The target is a band gap of 1.14 eV, with a tolerance of 0.04 eV, and the candidates are 13 crystals that contain tin. Their band gap is calculated one by one with G0W0@PBE in VASP. The crystal structures used here had been relaxed beforehand with rev-vdW-DF2. For all candidates the mean atomic mass is available in advance, as shown below.

| candidate | structure | mean atomic mass (u) |
|---|---|---|
| Sn3PbO4 | Cm | 78.42 |
| MgSn3O4 | Cm | 55.55 |
| Ge2Sn2Te3Se | Pm | 105.56 |
| ZnSnO2 | Cmc2_1 | 54.02 |
| Ge3SnSe2S2 | Pm | 69.83 |
| Ge3SnTeSe2S | Pm | 81.78 |
| Ge3SnSe4 | Pm | 81.56 |
| HgSnS2 | R3m | 95.86 |
| SnS | Pnma | 75.38 |
| GeSnS2 | Pmc2_1 | 63.86 |
| PtSnP2Se6 | C2 | 84.96 |
| PbSnS2 | Pmn2_1 | 97.51 |
| SnS | Cmcm | 75.38 |

Among crystals that contain tin, earlier results show that those with a higher mean atomic mass mostly have a smaller band gap. This trend guided the choice of candidates. Starting with SnS (Cmcm), the calculated band gap is 0.65 eV. This is too low, so a crystal with a lower mean atomic mass is tried next: MgSn3O4, whose mean atomic mass is 55.55 u. It gives 1.75 eV. The last two results define a straight line that reaches the target at a mean atomic mass of about 66.55 u. Of the candidates not yet calculated, GeSnS2 (63.86 u) is closest, and its result is 1.17 eV. This crystal is therefore the one that was sought, found after three runs.